The goal is to find, among 15 crystals of space group P-3m1 that contain nitrogen, a crystal with a longitudinal speed of sound of 7.2 km/s. A deviation of 0.1 km/s is accepted. The longitudinal speed of sound of each candidate is computed separately with SevenNet-0 in SevenNet.

Below, the candidates are listed with their known mean atomic mass.

```
candidate	mean atomic mass (u)
V2CrWN4	49.2
Ti4W2CN	73.1
Hf2TiCN2	74.1
Nb8CN7	53.3
Hf2VCN2	74.7
Cr2MoN3	40.3
ZrTiVN3	38.7
Hf2MoN3	82.5
Zr2VCN2	45.6
Ti2NbN3	38.4
Hf2SN2	83.4
Ti3CN2	30.6
ZrHfN2	74.4
WMo2N3	69.6
ZrWN2	75.8
```

Within crystals of space group P-3m1 that contain nitrogen, the mean atomic masses and longitudinal speeds of sound from earlier results mostly move in opposite directions. A higher mean atomic mass thus points to a lower longitudinal speed of sound. This guides which candidate is tried next. The search begins with Hf2SN2, which gives a longitudinal speed of sound of 4.8 km/s. The result falls short of the target. So we choose Zr2VCN2, whose mean atomic mass is lower at 45.6 u. Its result is 7.2 km/s. This is the crystal that was looked for. No further candidates need to be checked.